I tried to determine the biaxial strain in the (001) plane at which TlCuTe2 (I-42d) reaches a density of 6.99 g/cm³, allowing a deviation of 0.01 g/cm³. All runs were done with r2SCAN in the unnamed plane-wave code. I could only run the calculations at -1.5, -1, -0.5 and 0 %.

I began with a run at -1 %, which gave 6.96 g/cm³.

Because stretching a crystal usually lowers its density, and my value was too low, I tried -1.5 % next and obtained 6.99 g/cm³. The result is within the tolerance, which ended the search after two runs.